This entry records a search among 12 crystals that contain tin for one with a maximum zone-centre phonon frequency without LO shift of 238.68 cm⁻¹, within 20.00 cm⁻¹. Candidates are calculated one after another with PET-OMAD-S, using UPET 0.3.1.

The bulk modulus of each candidate, known from earlier calculations, is listed below.

```json
[
  {"candidate": "TaGeSnC", "structure": "P3m1", "bulk modulus (GPa)": 107.3},
  {"candidate": "ZnIn2SnN4", "structure": "Pm", "bulk modulus (GPa)": 132.8},
  {"candidate": "SnPb4TeSe4", "structure": "R3m", "bulk modulus (GPa)": 47.0},
  {"candidate": "Si4Ge5Sn", "structure": "R3m", "bulk modulus (GPa)": 68.9},
  {"candidate": "Rb2HgSnTe4", "structure": "I-42m", "bulk modulus (GPa)": 16.1},
  {"candidate": "Ge2SnS3", "structure": "Cm", "bulk modulus (GPa)": 41.4},
  {"candidate": "Al3Sn", "structure": "C2/m", "bulk modulus (GPa)": 63.3},
  {"candidate": "Sn4Te2SeS", "structure": "C2/m", "bulk modulus (GPa)": 48.6},
  {"candidate": "Si4Ge5Sn", "structure": "Cm", "bulk modulus (GPa)": 70.0},
  {"candidate": "LiMgAgSn", "structure": "F-43m", "bulk modulus (GPa)": 55.8},
  {"candidate": "ZrNiSn", "structure": "half-Heusler", "bulk modulus (GPa)": 125.4},
  {"candidate": "Si7Sn", "structure": "P-4m2", "bulk modulus (GPa)": 78.9}
]
```

Candidates are picked using a trend seen in earlier results for crystals that contain tin, where a higher bulk modulus mostly goes with a higher maximum zone-centre phonon frequency without LO shift.

The first candidate is Si7Sn, with a maximum zone-centre phonon frequency without LO shift of 482.39 cm⁻¹.

As the result is too high, the search moves to a lower bulk modulus, choosing Ge2SnS3 (41.4 GPa). This gives 231.19 cm⁻¹.

This is the crystal that matches 238.68 cm⁻¹, so the search finishes here.